A crystal with a given maximum zone-centre phonon frequency without LO shift among crystals of space group R-3m

Goal: a maximum zone-centre phonon frequency without LO shift of 690.0 cm⁻¹ ± 20.0 cm⁻¹ among 15 crystals of space group R-3m. Candidates are calculated one by one (PBEsol, the unnamed code). From earlier calculations, the candidates have the following mean nearest-neighbour distances.

| candidate | mean nearest-neighbour distance (Å) |
|---|---|
| MgHfN2 | 2.21 |
| Sb | 2.93 |
| Ti3AlN4 | 2.06 |
| CuScO2 | 1.89 |
| Sc2PSe | 2.63 |
| Lu4Zn2CuIr | 2.90 |
| La2Mg17 | 3.03 |
| AgPt | 2.77 |
| Ta6Al7 | 2.62 |
| ZnHgSe2 | 2.69 |
| ZrNbC2 | 2.26 |
| Ti3Co4Cu | 2.43 |
| YSc4N5 | 2.26 |
| NiW | 2.65 |
| Sr3Ta2O8 | 1.98 |

Among crystals of space group R-3m, a larger mean nearest-neighbour distance has mostly gone with a lower maximum zone-centre phonon frequency without LO shift in earlier results, and the choice follows this.

Start with Ta6Al7: 531.1 cm⁻¹.

Below the target, so a smaller mean nearest-neighbour distance is needed: Ti3Co4Cu, at 2.43 Å, gives 305.5 cm⁻¹.

The result for Ti3Co4Cu moved away from the target, against the rule of thumb, so mean nearest-neighbour distance is not all that counts. The search continues. Since the target is undershot, the next candidate is CuScO2, whose mean nearest-neighbour distance is smaller at 1.89 Å, and it returns 693.3 cm⁻¹.

This is the crystal sought. The search took three runs.